Screening crystals of four elements for a chosen formation energy

Our task is to find, among 15 crystals of four elements, a crystal with a formation energy of -0.743 eV/atom, within 0.100 eV/atom. Each candidate is calculated in turn with PBE, using GPAW 26.7.0.

The table below gives the volume per atom of every candidate, taken from earlier calculations.

| candidate | structure | volume per atom (Å³) |
|---|---|---|
| LaYGa4Rh6 | P6/mmm | 17.68 |
| BaScSiH | P-6m2 | 22.74 |
| ZrTiGe2O6 | Pmm2 | 13.85 |
| Mg2ScTaS6 | Fm-3m | 22.92 |
| CaHfRu4Ge4 | C2/m | 17.51 |
| Mn3CuAu2Sn2 | Amm2 | 16.92 |
| KLaTi2O6 | P4/mmm | 12.22 |
| BaSrHf2O6 | P4/mmm | 14.66 |
| ScGeSbTe4 | I-4m2 | 30.98 |
| KScZr2O6 | P4/mmm | 13.66 |
| ZrMoH2O6 | R-3 | 9.24 |
| Na3Tl2Ag3Se4 | Cm | 27.99 |
| GaInBiAs | P3m1 | 31.46 |
| LuInCuAu | F-43m | 19.38 |
| Cs2Ga2TeS3 | P1 | 35.95 |

Our choice is guided by earlier results for crystals of four elements, in which a larger volume per atom mostly went along with a higher formation energy. For the first candidate, KScZr2O6, the formation energy comes to -2.872 eV/atom. As the last result is too low, we pick Na3Tl2Ag3Se4, whose volume per atom of 27.99 Å³ is larger, and find -0.509 eV/atom. As the last result is too high, we pick Mg2ScTaS6, whose volume per atom of 22.92 Å³ is smaller, and find -0.722 eV/atom. This crystal thus meets the target of -0.743 eV/atom within the tolerance, and the search is complete after three runs.